We looked for the biaxial strain in the (001) plane that brings the density of WMo (CsCl type) to 14.282 g/cm³, with a tolerance of 0.010 g/cm³, using SevenNet-0 in SevenNet. The calculations could be done at -1, 0, +1 and +2 % only.

We started at 0 % and got 14.458 g/cm³.

Since stretching a crystal usually lowers its density and our value was too high, it made sense to try +2 % next. That run gave 14.284 g/cm³. That lies within the tolerance of the target, so no more runs are needed.